There are 13 crystals of space group Cm to choose from, and the one wanted has a band gap of 1.30 eV, to within 0.10 eV. Its band gap is found by calculations with revTPSS in VASP, done for one candidate after another. The crystal structures used here had been relaxed beforehand with a different method, PBEsol.

Each candidate's mean atomic mass is known in advance and appears in the table below.

| candidate | mean atomic mass (u) |
|---|---|
| ScAl3Ga2N6 | 29 |
| Al3InAs4 | 62 |
| MgZnO2 | 30 |
| Fe3Ag3Se4 | 81 |
| Ge3Sn2Se2S3 | 71 |
| GeSnSb4Te8 | 121 |
| Ta3Si3C5 | 62 |
| NbAsP | 66 |
| YScAl3N5 | 28 |
| Ni3CuSn2Bi | 98 |
| W3Si5Ge | 85 |
| Sc2TiSiO7 | 25 |
| Ge3Sn2Te2Se2S | 90 |

For crystals of space group Cm, previous calculations suggest that a higher mean atomic mass usually goes together with a smaller value of the band gap. The search made use of this trend.

The search starts with NbAsP, which gives 0.00 eV. Since the result is below the target, a crystal with a lower mean atomic mass is chosen next. This is MgZnO2, whose mean atomic mass is 30 u, and it gives 1.80 eV. This is too high, so the next candidate has a higher mean atomic mass: Al3InAs4, with 62 u. It gives 1.34 eV. This result is close enough to the target of 1.30 eV, so the search ends with this crystal after three runs.